The target is a minimum optical phonon frequency of 194.3 cm⁻¹, with a tolerance of 2.0 cm⁻¹. We compute candidates from 9 crystals with the spinel structure one after the other, using rigid-ion Morse in LAMMPS 22 Jul 2025. Before the search starts, we list the volume per atom of each candidate from earlier calculations.

| candidate | volume per atom (Å³) |
|---|---|
| Mg2SnO4 | 11.598 |
| Sc2ZnO4 | 11.845 |
| Al2CoO4 | 9.365 |
| Mg2GeO4 | 10.368 |
| ZnCr2O4 | 10.440 |
| Al2NiO4 | 9.366 |
| Mn2SiO4 | 10.558 |
| Mg2ZrO4 | 12.240 |
| Mg2SiO4 | 9.679 |

Among crystals with the spinel structure, a larger volume per atom has mostly gone together with a lower minimum optical phonon frequency in earlier results, and the search makes use of this.

We start with Al2NiO4. The calculation gives 198.5 cm⁻¹. To lower the result, we pick Mg2GeO4, whose volume per atom is larger at 10.368 Å³. The calculation gives 192.8 cm⁻¹. The result lies within the tolerance. We take this crystal as the answer and end the search.